How the thickness of a film with (100) faces can be chosen to give MgSiO3 (C2/m) a set electron affinity

We now ask at which thickness of a film with (100) faces the electron affinity of MgSiO3 (C2/m) reaches 3.40 eV, to within 0.01 eV, and we answer this with calculations using PBE+D3(BJ) in VASP. The crystal structures used here had been relaxed beforehand with PBE. In answering this, we are restricted to the settings at which a run can be made, namely 5.2, 10.4, 15.6 and 20.8 Å.

We begin at 10.4 Å, where the calculation yields 3.46 eV. We are above the target and need a second point to see which way to go. At 5.2 Å the calculation gives 3.56 eV. Since the last step took us away from the target, we try 20.8 Å, on the opposite side, where the calculation gives 3.38 eV. The results at 10.4 Å and 20.8 Å bracket the target. We therefore run at 15.6 Å, between the two, and obtain 3.40 eV. That falls within the tolerance, so no further runs are needed, and the search is complete after four runs.